Finding the biaxial strain in the (100) plane that gives HfAg5Sn2 (Pmm2) a chosen density

The aim here is a density of 10.499 g/cm³ for HfAg5Sn2 (Pmm2), to within 0.020 g/cm³, by adjusting the biaxial strain in the (100) plane. Each trial is a calculation with PBEsol in VASP. It helps to keep in mind that the calculations cover just -1, 0, +1 and +2 %, and nothing beyond these settings.

At 0 %, the starting point, the result is 10.607 g/cm³. With the current result too high, physics offers a clear hint: stretching a crystal usually lowers its density. Following that hint, the search moves to +1 %, which gives 10.493 g/cm³. That result lies within the tolerance, and the search ends here, after two runs.